The question is at which shear strain ε_xy the band gap of PbS (rock salt) reaches 0.40 eV, within 0.01 eV. Calculations with PBE in the unnamed plane-wave code answer it. The permitted settings are 0, +0.29, +0.57, +0.86, +1.14, +1.43, +1.71 and +2 %. Runs at other settings are not possible.

Run one is at 0 %. It gives 0.49 eV. The first setting tried was the outermost one available. The value it produced was too high. Only one direction is left open. The next run uses +0.86 % and returns 0.42 eV. Drawing a straight line through the last two results gives about +1.11 %. The closest setting available is +1.14 %. It yields 0.39 eV. This is close enough to the target. No further runs are needed.